The task in this exercise is to find the biaxial strain in the (001) plane that brings the mean nearest-neighbour distance of GaP (zinc blende) to 2.3598 Å, to within 0.0010 Å, using PBEsol as implemented in VASP 6.6.1. Calculations are available only at the following settings: -1.5, -0.75, 0, +0.75 and +1.5 %.

The first run, at 0 %, gives 2.3535 Å. The value so far is too low. Because stretching a crystal usually moves its atoms apart, the next setting should lie on the side this indicates, so we try +0.75 %. It gives 2.3601 Å. Here the result meets the target within the tolerance, and the search is complete after two runs.